Target: a band gap of 7.6 eV, with a tolerance of 0.2 eV. Candidates: 8 crystals of three elements. Each is calculated in turn with HSE06@PBE in GPAW 26.7.0. The geometries were taken from an earlier relaxation with PBEsol.

The mean atomic masses of all candidates are available beforehand and listed here:

```
candidate  structure  mean atomic mass (u)
KAsF6            R-3                  28.5
AlInO3          Imma                  38.0
La3GeI5          P-1                 124.9
CdPb5Te6        C2/m                 159.5
AgNbO3           R3c                  49.8
MgHgS2        P6_3mc                  72.3
LaH2F         P6/mmm                  40.0
Ba3Ta2O8        R-3m                  69.4
```

We choose candidates with one rule in mind: in earlier results for crystals of three elements, those with a higher mean atomic mass mostly had a smaller band gap. We start with CdPb5Te6. Its band gap comes out as 0.5 eV. That's too low, so next is a crystal with a lower mean atomic mass: AlInO3, at 38.0 u. It gives 3.5 eV. The result is below the target, which points to a crystal with a lower mean atomic mass. For KAsF6, with a mean atomic mass of 28.5 u, the value obtained is 7.7 eV. This is the crystal we were looking for, so the search ends here.